## Locating the biaxial strain in the (111) plane at which Cd4Te3Se (P-43m) reaches the wanted strain normal to the plane

At which biaxial strain in the (111) plane does the strain normal to the plane of Cd4Te3Se (P-43m) come to 2.2 %, within 0.2 %? We answer this with Stillinger-Weber runs in LAMMPS. The only settings we can calculate are -3, -1.5, +1.5 and +3 %.

At -1.5 % the calculation returns 1.1 %.

The current value is too low. Because a crystal that is stretched in a plane usually gets thinner across it, the search continues with -3 % and gets 2.1 %. The value is close enough to 2.2 %, so the search closes after two runs.